Searching sheets that contain molybdenum for a chosen minimum direct gap

Let's find which of 11 sheets that contain molybdenum reaches a minimum direct gap of 1.18 eV, within 0.06 eV. The minimum direct gap of each candidate comes from LDA in GPAW, one at a time.

From earlier calculations, we already know the mean nearest-neighbour distance of each candidate:

```
candidate,form,mean nearest-neighbour distance (Å)
HfNb2MoSe4S4,single layer,2.47
MoTeSe,3 layers,2.57
MoPBr,single layer,2.48
WMo3Se4S4,single layer,2.42
MoTeS,2 layers,2.49
MoSe2,4 layers,2.50
MoTe2,"parallel, Te over Te",2.68
Mo2TeS3,single layer,2.42
HfRe2MoSe4S4,single layer,2.42
MoS2,4 layers,2.38
Cu2MoS4,single layer,2.23
```

Earlier results for sheets that contain molybdenum show that those with a larger mean nearest-neighbour distance mostly have a smaller minimum direct gap. That gives us a way to choose the next candidate.

So we try WMo3Se4S4 first, and the minimum direct gap is 1.69 eV. Since that's too high, we look for a larger mean nearest-neighbour distance. For MoSe2 the mean nearest-neighbour distance is 2.50 Å, and the result is 1.54 eV. The result is above the target, so we pick a crystal with a larger mean nearest-neighbour distance, namely MoTeSe at 2.57 Å, and get 1.36 eV. Fitting a straight line through the last two results gives a mean nearest-neighbour distance near 2.64 Å. We pick MoTe2, at 2.68 Å, the nearest one left, and get 1.22 eV. That meets the target: MoTe2 gives 1.22 eV, after four runs in total.